### Adjustment of biaxial strain in the (0001) plane to a target density in MgGeN2 (R3m)

The target is a density of 4.196 g/cm³ for MgGeN2 (R3m), with a tolerance of 0.008 g/cm³. The biaxial strain in the (0001) plane is varied between runs, each calculated with MACE-MPA-0 in MACE. At settings other than -0.75, 0, +0.75 and +1.5 %, no runs could be done.

A first run is made at 0 %. It gives 4.146 g/cm³. The current result is too low, and stretching a crystal usually lowers its density. This fixes the side on which the next setting is chosen. At -0.75 % the calculation gives 4.197 g/cm³. This lies within the tolerance, and the search ends after two runs.